Target: a change in volume per atom of -0.46 % within 0.05 %. Candidates: 8 tungsten-doped crystals that contain selenium. Calculations: r2SCAN, the unnamed code, one at a time. The table lists the distance to the site's neighbours of each candidate as obtained in earlier calculations.

| candidate | crystal structure | defect | mean distance to neighbours (Å) |
|---|---|---|---|
| Mo3Se4 | R-3 | W-doped, cell of 28 atoms | 2.64 |
| Cu2ZnSnSe4 | I-4 | W-doped, cell of 40 atoms | 2.44 |
| Cu3SbSe4 | I-42m | W-doped, cell of 32 atoms | 2.38 |
| GaCuSe2 | I-42d | W-doped, cell of 40 atoms | 2.42 |
| CdSe | wurtzite | W-doped, cell of 36 atoms | 2.46 |
| MgSe | zinc blende | W-doped, cell of 54 atoms | 2.58 |
| Cu3BiSe4 | I-42m | W-doped, cell of 32 atoms | 2.37 |
| InCuSe2 | I-42d | W-doped, cell of 40 atoms | 2.44 |

For tungsten-doped crystals that contain selenium, earlier results indicate that distance to the site's neighbours and change in volume per atom mostly rise together: a larger distance to the site's neighbours usually means a larger change in volume per atom. The next candidate is picked on this basis. The first candidate is W-doped MgSe. Its change in volume per atom: -0.02 %. Above the target, so the choice moves to a smaller distance to the site's neighbours. W-doped CdSe (2.46 Å) gives -0.45 %. -0.45 % for W-doped CdSe is within the tolerance. Search finished after two runs.